Among 17 crystals that contain tantalum, we look for a formation energy of −0.56 eV/atom within 0.04 eV/atom, computing each candidate with PBE+D3(BJ) in GPAW 26.7.0.

Earlier calculations give the mean nearest-neighbour distance for every candidate, as the following table shows.

```
candidate    structure  mean nearest-neighbour distance (Å)
Ta2NbTe4Se2         Cm                                2.642
Ta2Se3S           P3m1                                2.553
TaMo2SnSe8       P-6m2                                2.605
Hf3TaSe5S3          Pm                                2.561
TaAsBr           P-6m2                                2.674
TaBiAs2Cl2       P-6m2                                2.843
TaMoBr2N2        P-6m2                                2.372
TaWTe2S2         P-6m2                                2.599
TaPtTe4           P2/m                                2.732
TaMoS4              Cm                                2.422
Ta3Nb3Br16          Cm                                2.616
TaAlTe4          P-6m2                                2.784
TaSbP2I2         P-6m2                                2.776
TaPBr            P-6m2                                2.587
TiTaS4           P-6m2                                2.448
TaReMo2S8         P3m1                                2.413
Ta2PdSe4S2        C2/m                                2.468
```

Earlier results for crystals that contain tantalum show that those with a larger mean nearest-neighbour distance mostly have a higher formation energy. This guides the choice of the next candidate.

We start with TaWTe2S2. The calculation gives −0.63 eV/atom. The result lies below the target. We move to a larger mean nearest-neighbour distance and choose Ta3Nb3Br16 (2.616 Å), which yields −1.12 eV/atom. With Ta3Nb3Br16 we move away from the target despite its mean nearest-neighbour distance. We keep searching. To raise the result, we pick TaAlTe4, whose mean nearest-neighbour distance is larger at 2.784 Å. The calculation gives −0.19 eV/atom. A straight line through the two latest results points to a mean nearest-neighbour distance near 2.717 Å. Of the candidates left, TaPtTe4 (2.732 Å) fits best. It gives −0.21 eV/atom. Since the result is too high, we go to a smaller mean nearest-neighbour distance: Ta2NbTe4Se2, at 2.642 Å, gives −0.55 eV/atom. The value meets the target of −0.56 eV/atom within the tolerance, so this crystal is the one we want.